Aim: find the strain along [0001] under uniaxial stress at which CdPbSeS (R3m) has a minimum direct gap of 0.747 eV, within 0.007 eV. Method: LDA, run in FLEUR. Geometries come from an earlier relaxation with PBEsol. Runs are possible only at -2, -1, 0, +1 and +2 %.

Starting at 0 %, the value comes out at 0.785 eV. Too high. The direction is not yet known, so a second run is made at −1 %. It gives 0.750 eV. This is close enough, and the search ends.